# Determination of the biaxial strain in the (110) plane at which AlP (zinc blende) attains a target minimum optical phonon frequency

The question addressed was at which biaxial strain in the (110) plane the minimum optical phonon frequency of AlP (zinc blende) attains 435.8 cm⁻¹, within 1.0 cm⁻¹. It was answered by LDA calculations performed with CP2K. Runs are available at -1.6, -0.8, +0.8 and +1.6 % only.

The starting point was −0.8 %, for which 448.8 cm⁻¹ was found. The first value lies above the target. To establish which way to proceed, a second run was carried out at −1.6 %. The result was 453.1 cm⁻¹. According to a straight line through the last two runs, the target lies at about +1.62 %. The closest setting available, +1.6 %, gave 428.0 cm⁻¹. A linear estimate from the two most recent runs gives about +0.61 %. Since +0.8 % is the nearest available setting, it was used. The result was 436.4 cm⁻¹. This lies within the tolerance, and the search is ended.

The complete sequence of runs is given in the following table.

```
strain (%)  min. optical phonon at Γ (cm⁻¹)
−0.8                                  448.8
−1.6                                  453.1
1.6                                   428.0
0.8                                   436.4
```